Which of the crystals that contain sulfur has the wanted minimum direct gap

Goal: a minimum direct gap of 1.686 eV, to within 0.040 eV. The candidates are 11 crystals that contain sulfur. PBE calculations in GPAW are run for one at a time. The structures were relaxed beforehand with LDA, a different method. Known beforehand is the mean atomic mass of each candidate:

| candidate | structure | mean atomic mass (u) |
|---|---|---|
| Na5LiS6 | Amm2 | 26.19 |
| Al2GaInS6 | R3 | 43.09 |
| ZrTiCd2S2O4 | I4mm | 49.20 |
| MgPbS2 | R3m | 73.91 |
| AlInS3 | P6_3/mmc | 47.60 |
| Al2S3 | R-3 | 30.03 |
| Cd2SeS | Pmn2_1 | 83.96 |
| RbNa5S6 | Amm2 | 32.73 |
| Sn4SeS7 | R3m | 64.85 |
| PbS | rock salt | 119.63 |
| Zn2Cd2SeS3 | Pmm2 | 66.34 |

For crystals that contain sulfur, earlier results help. When the mean atomic mass is higher, the minimum direct gap is mostly smaller. The choice follows this trend.

For ZrTiCd2S2O4, the first candidate, the calculation gives 1.012 eV. That is too low. So a crystal with a lower mean atomic mass comes next: Na5LiS6, whose mean atomic mass is 26.19 u. It gives 1.695 eV. This is within the tolerance. It is the crystal we were looking for.